The question was which of 16 selenium vacancies in crystals that contain sulfur had a defect formation energy of 2.88 eV, within 0.07 eV. The defect formation energy was calculated for one candidate at a time with MACE-MPA-0+D3(BJ) in MACE.

Earlier calculations had given the maximum shift of a host atom for each candidate, listed in the table below.

```
candidate,crystal structure,defect,max. shift of a host atom (Å)
Mo4Te2Se3S3,Pm,"Se vacancy (site 2 of 3), cell of 23 atoms",0.0
Hf2SeS3,P3m1,"Se vacancy, cell of 23 atoms",0.1
Sn4Se3S5,Cm,"Se vacancy (site 2 of 2), cell of 23 atoms",0.5
Sn2Se3S,P3m1,"Se vacancy (site 3 of 3), cell of 23 atoms",0.6
W2Mo2Se7S,P3m1,"Se vacancy (site 1 of 7), cell of 35 atoms",0.0
Ga3InSe2S2,P3m1,"Se vacancy (next to 3 In), cell of 31 atoms",0.3
ZrHf2SeS5,P3m1,"Se vacancy, cell of 35 atoms",0.1
Sn2SeS3,Cm,"Se vacancy (site 2 of 2), cell of 23 atoms",0.7
Hf2Se3S,P3m1,"Se vacancy (site 1 of 6), cell of 35 atoms",0.3
HfSeS,P3m1,"Se vacancy (site 2 of 3), cell of 35 atoms",0.1
Ga4Se3S,P3m1,"Se vacancy (site 1 of 3), cell of 31 atoms",0.2
Mo4TeSe3S4,P3m1,"Se vacancy (site 1 of 3), cell of 35 atoms",0.1
WSeS,–,"Se vacancy, sheet, cell of 35 atoms",0.2
In8Se5S3,Pm,"Se vacancy (site 1 of 5), cell of 31 atoms",0.4
GeSeS,–,"Se vacancy, sheet, cell of 35 atoms",0.3
Cd4Hg2Se3S3,Cm,"Se vacancy (next to 3 Cd and 1 Hg), cell of 23 atoms",1.8
```

Among selenium vacancies in crystals that contain sulfur, a larger maximum shift of a host atom had mostly gone with a lower defect formation energy in earlier results. The choice was guided by this.

The first candidate was the Se vacancy in GeSeS, whose defect formation energy came out as 0.35 eV. The value lay below the target, so the Se vacancy in Mo4Te2Se3S3, with a smaller maximum shift of a host atom (0.0 Å), followed. It gave 3.00 eV. A candidate with a larger maximum shift of a host atom was needed because the result was too high. The Se vacancy in Hf2SeS3, with 0.1 Å, gave 3.14 eV. The value for the Se vacancy in Hf2SeS3 ran against the rule of thumb. The maximum shift of a host atom was therefore not the only factor. A candidate with a larger maximum shift of a host atom was needed because the result was too high. The Se vacancy in Ga4Se3S, with 0.2 Å, gave 2.88 eV. The crystal therefore met the requirement, and the search stopped here.